This search looks for the strain along [001] under uniaxial stress that gives FeNi (P4/mmm) a transverse strain of -0.63 % ± 0.07 %. The runs are made with CHGNet 0.3.0 in the chgnet package. The available settings are limited to -1.5, -0.75, +0.75 and +1.5 %.

The first run, at -0.75 %, gives 0.41 %. So far the value is too high. It is known that a crystal that is stretched in one direction usually shrinks across it. This points to +1.5 % as the next setting. The result is -0.65 %. This is within the tolerance of the target. The search ends with two runs in total. Interpolated between the runs, the setting for exactly -0.63 % is about +1.458 %.